## Search among crystals that contain palladium for a target mean nearest-neighbour distance

The aim is to find, among 11 crystals that contain palladium, one with a mean nearest-neighbour distance of 2.188 Å, within 0.020 Å. Candidates are calculated one at a time with PBEsol in VASP. For every candidate, the mean atomic mass is known in advance:

| candidate | mean atomic mass (u) |
|---|---|
| CoPdW8Si2 (P422) | 141 |
| SrLaPd4As4 (C2/m) | 95 |
| CoCuPdPt (Pmmm) | 106 |
| Ba2ZrPdO6 (Fm-3m) | 57 |
| SrPd3Pt2 (Cmmm) | 133 |
| Co2Ni2Pd (R-3m) | 68 |
| FePd (WC type) | 81 |
| NaDyPd6O8 (Pm-3) | 60 |
| AuPd2Sn (P3m1) | 132 |
| FeCoPd (Imm2) | 74 |
| InNiPd (P4/nmm) | 93 |

In earlier results for crystals that contain palladium, crystals with a higher mean atomic mass mostly show a larger mean nearest-neighbour distance, and the candidates are chosen accordingly.

First, InNiPd is calculated, giving 2.650 Å.

Too high. Next comes Ba2ZrPdO6, whose mean atomic mass is lower at 57 u, and it gives 2.180 Å.

The search is complete, since this crystal's result is within the tolerance.